## A worked search: matching a target minimum direct gap among films that contain antimony

We want to find, among 13 films that contain antimony, a crystal with a minimum direct gap of 1.1 eV, allowing 0.1 eV either way. The minimum direct gap is calculated for one candidate after another with PBEsol in the unnamed plane-wave code.

The following table collects the mean nearest-neighbour distance of each candidate from earlier calculations.

| candidate | crystal structure | film | mean nearest-neighbour distance (Å) |
|---|---|---|---|
| GaInSb2(11-20) | R3m | 8.9 Å | 2.687 |
| Ga3InSb2AsP(010) | Cm | 10.5 Å | 2.467 |
| In4CdSb4S(11-20) | R3m | 6.8 Å | 2.714 |
| Ge2BiSbTe5(010) | Cm | 6.1 Å | 2.756 |
| KSbO3(10-11) | R-3 | 13.6 Å | 2.098 |
| Al3Ga2SbAs4(11-20) | R3m | 4.1 Å | 2.420 |
| MgSb2O6(100) | P4_2/mnm | 9.4 Å | 1.966 |
| AgSbS(100) | Pnma | 12.3 Å | 2.445 |
| Ga2InB2Sb5(11-20) | R3m | 4.1 Å | 2.378 |
| AlIn2Sb2As(11-20) | P3m1 | 6.6 Å | 2.651 |
| Al2Ga2InSb5(11-20) | R3m | 4.4 Å | 2.630 |
| LaSbO4(010) | Pbcn | 12.9 Å | 2.031 |
| In5Sb2P3(11-20) | R3m | 8.7 Å | 2.611 |

For films that contain antimony, earlier results suggest that a larger mean nearest-neighbour distance usually goes with a smaller minimum direct gap. This helps us decide which candidate to try.

1. Our first calculation is for GaInSb2(11-20), with a result of 0.9 eV.
2. Too low. The next candidate should have a smaller mean nearest-neighbour distance, so we take In5Sb2P3(11-20), at 2.611 Å, and get 1.0 eV.

We are now close enough to the target of 1.1 eV, and this crystal is the one we wanted.